We want to find the share of O replaced by S at which BaSnO3 (cubic perovskite) has a gap between filled and empty levels of 1.3 eV, give or take 0.1 eV. To do so, we run calculations with HSE06 in the unnamed plane-wave code. Only the following settings can be computed: 0, 4.17, 8.33 and 16.67 %.

The first run, at 4.17 %, gives 1.8 eV. The value is above the target, but from one run we cannot yet tell which way the setting should change. A second run at 0 % gives 2.6 eV.

If the result changed in a straight line, the target would lie at about 6.8 %. The run at 8.33 %, the nearest available setting, gives 1.6 eV. The last step went the right way but not far enough, so the next run is at 16.67 %, further on. It gives 1.3 eV. This result is within the tolerance, which brings the search to an end.